# Picking one of the crystals that contain sulfur by its minimum direct gap

The target was a minimum direct gap of 2.650 eV, within 0.050 eV, and the candidates were 11 crystals that contain sulfur. I calculated them one at a time with LDA in CP2K.

Each candidate's mean atomic mass was known in advance and is given here.

| candidate | structure | mean atomic mass (u) |
|---|---|---|
| BiSb3Te3S3 | Cm | 105 |
| Mg3Cd2Se2S3 | R3m | 55 |
| Zn6Te2SeS3 | Pmm2 | 69 |
| ScBS3 | R-3c | 30 |
| HgPbS2 | P-4m2 | 118 |
| InS | P-6m2 | 73 |
| Mg3ZnS4 | Cm | 33 |
| Cd6SeS5 | P3m1 | 76 |
| Zn4SeS3 | P-43m | 55 |
| MgCu2SiSe2S2 | Fmm2 | 50 |
| HgPbS2 | P3m1 | 118 |

In earlier results for crystals that contain sulfur, the minimum direct gap was mostly smaller when the mean atomic mass was higher, which I used to pick the next candidate.

My first pick was HgPbS2 (P3m1), with a result of 0.843 eV.

Since the value was too low, I went for Mg3ZnS4, with a lower mean atomic mass of 33 u. It came out at 2.650 eV.

With this crystal inside the tolerance, the search was complete after two runs.